Calculations with PBE in VASP 6.6.1 are used to find, among 11 crystals of space group C2, one with a formation energy of -1.4004 eV/atom within 0.0500 eV/atom. Each calculation treats a single candidate. From earlier calculations, the volume per atom of the candidates is as follows.

| candidate | volume per atom (Å³) |
|---|---|
| Mg10GaTl | 22.463 |
| GaInAsP | 25.018 |
| Li4VSbO6 | 9.635 |
| SiGe3S8 | 24.613 |
| ZnCu4HgSi2Se8 | 22.663 |
| ZnGa4HgS8 | 22.303 |
| Li6TaNbO16 | 11.021 |
| MgScZr6Si8 | 17.825 |
| GaInTeS | 29.773 |
| Mg2SiSnP4 | 23.256 |
| Al2Ga4As3P2N | 20.104 |

The selection relies on a trend found earlier for crystals of space group C2: a larger volume per atom mostly accompanies a higher formation energy. Al2Ga4As3P2N is calculated first and gives -0.3912 eV/atom. Too high a result calls for a smaller volume per atom. The candidate Li6TaNbO16, at 11.021 Å³, gives -1.4209 eV/atom. This is the crystal that was looked for, and the search stops here.